Task: set the share of Se replaced by S so that the density of Cd4TeSe3 (Pmm2) is 5.5 g/cm³, within 0.1 g/cm³. Method: LDA. Program: CP2K 2026.2. The choice of setting is limited to 0, 33.3, 66.7 and 100 %.

The first run, at 0 %, gives 5.8 g/cm³.

The first run used a setting at one end of the range. Its value was too high. Only settings on one side remain. The next run uses 66.7 %. It gives 5.5 g/cm³.

The result is close enough to the target. No further run is needed.